### Screening crystals of space group P-4m2 that contain germanium by bulk modulus

This entry searches 11 crystals of space group P-4m2 that contain germanium for one whose bulk modulus is 171.3 GPa to within 4.0 GPa. Candidates are calculated one after another with r2SCAN, using the unnamed plane-wave code. Values of the volume per atom from earlier calculations are available for all candidates and are shown below.

```json
[
  {"candidate": "Sc2Au2GeSn", "volume per atom (Å³)": 21.4},
  {"candidate": "Si2GeC", "volume per atom (Å³)": 15.1},
  {"candidate": "SiGe2Sn", "volume per atom (Å³)": 24.8},
  {"candidate": "Ti2Pt2SiGe", "volume per atom (Å³)": 17.2},
  {"candidate": "GeSn2C", "volume per atom (Å³)": 21.9},
  {"candidate": "Ti2NiPtGe2", "volume per atom (Å³)": 16.2},
  {"candidate": "GeSn4C3", "volume per atom (Å³)": 18.8},
  {"candidate": "GePb4C3", "volume per atom (Å³)": 21.8},
  {"candidate": "GePb2C", "volume per atom (Å³)": 25.0},
  {"candidate": "Si4GeC3", "volume per atom (Å³)": 12.4},
  {"candidate": "Si3Ge", "volume per atom (Å³)": 20.7}
]
```

Earlier results for crystals of space group P-4m2 that contain germanium show that those with a larger volume per atom mostly have a lower bulk modulus, and this guides the choice of candidates.

The calculation for GePb4C3, the first candidate, yields a bulk modulus of 69.7 GPa. To bring the result up, a crystal with a smaller volume per atom is needed, and Si4GeC3, with a volume per atom of 12.4 Å³, gives 168.6 GPa. This meets the target of 171.3 GPa within the tolerance, so this crystal is the match, after two runs.